Screening films that contain tellurium for a desired electron affinity

Which of 11 films that contain tellurium has an electron affinity of 4.03 eV, within 0.07 eV? The electron affinity is calculated with PBEsol in VASP 6.6.1, one candidate at a time. From earlier calculations, the candidates have the following values of band gap.

```
candidate,crystal structure,film,band gap (eV)
Mg2Zn3Te5(010),R3m,6.6 Å,1.944
Sb2Te2Se(010),C2/m,4.2 Å,1.213
KAgTe(100),P4/nmm,7.1 Å,1.093
Na2Te(111),antifluorite,8.4 Å,2.178
Sc2GeTe3Se(100),Imm2,14.3 Å,0.353
Zn2Hg3Te4Se(11-20),R3m,8.8 Å,0.997
ZnHg3Te2Se2(010),Cm,8.7 Å,0.757
AgInTe2(11-20),R3m,4.4 Å,0.754
Ge2TeS(010),Cm,4.0 Å,0.830
Zn4CdTe5(11-20),R3m,6.5 Å,1.492
ZnCd4Te4Se(11-20),R3m,8.9 Å,1.400
```

For films that contain tellurium, previous results indicate that the electron affinity is mostly smaller where the band gap is larger. Candidates are chosen accordingly. For the first candidate, Sb2Te2Se(010), the electron affinity is found to be 3.59 eV. The value lies below the target. The next candidate has a smaller band gap: Ge2TeS(010), at 0.830 eV, which gives 4.00 eV. With the target at 4.03 eV, this result is close enough, and the search concludes with this crystal.